Which of 11 crystals that contain zirconium has a volume per atom of 21.28 Å³, within 0.50 Å³? To find out, the volume per atom is calculated with PBE in the unnamed code, one candidate at a time. The following table lists the known mean atomic mass of each candidate.

| candidate | mean atomic mass (u) |
|---|---|
| Zr3Cl (Cu3Au type) | 77 |
| Zr7B (P-3m1) | 81 |
| BaZr2O5 (Cmcm) | 50 |
| ZrTaSiBiO8 (P1) | 53 |
| Zr2B (P6/mmm) | 64 |
| Mg3ZrN (Pm-3m) | 36 |
| Zr3SiF2 (P6/mmm) | 57 |
| Zr2In3 (R-3m) | 105 |
| Zr3RhMo (Pm-3m) | 95 |
| ZrH4 (Pm-3m) | 19 |
| LuZrBr6 (P-62m) | 93 |

The search is guided by earlier results for crystals that contain zirconium, in which a higher mean atomic mass usually came with a larger volume per atom.

First up is Zr3SiF2, which gives 19.67 Å³.

The value is below the target, so the next choice is Zr2B, with a higher mean atomic mass of 64 u, and it gives 17.06 Å³.

With Zr2B, the result drifts away from the target instead of toward it, so factors besides mean atomic mass play a part. The search moves on. Since the result is too low, the search turns to Zr3Cl, whose mean atomic mass is higher at 77 u. Its result is 21.60 Å³.

This crystal meets the target, and the search stops here.